Using GPAW 26.7.0 with GLLB-SC, we search for the pressure at which the minimum direct gap of CS2 (rutile) equals 4.812 eV within 0.040 eV. Each crystal structure was first relaxed with HSE06+D3, and the calculations were then performed on the relaxed structures. The runs are restricted to 0, 0.5, 1 and 2 GPa, and no other settings can be used.

The first run, at 1 GPa, gives 4.226 eV. This is too low. With only one run it is not clear which way to go, so a second run is made at 0.5 GPa. It gives 4.431 eV.

A linear estimate from the last two runs puts the target at about -0.43 GPa. The nearest setting we can use is 0 GPa, giving 4.802 eV. The target of 4.812 eV is met within the tolerance, and the search ends here.